### Biaxial strain in the (001) plane needed for the target mean nearest-neighbour distance of VPt2Si3 (Pmc2_1)

We look for the biaxial strain in the (001) plane at which VPt2Si3 (Pmc2_1) has a mean nearest-neighbour distance of 2.4271 Å, within 0.0010 Å. All runs use r2SCAN in VASP. Runs are possible only at -2.4, -1.2, 0, +1.2 and +2.4 %.

The first run, at 0 %, gives 2.4299 Å. It is known that stretching a crystal usually moves its atoms apart. With the value too high, the next setting is -2.4 %, and it gives 2.4138 Å.

The results at -2.4 % and 0 % bracket the target. A run at -1.2 %, between the two, gives 2.4228 Å. Neither -1.2 % nor 0 %, adjacent among the available settings, comes within tolerance of the target, although 2.4271 Å lies between their results. The nearer one is 0 % (2.4299 Å). Interpolating linearly, the target would be reached at about -0.5 %.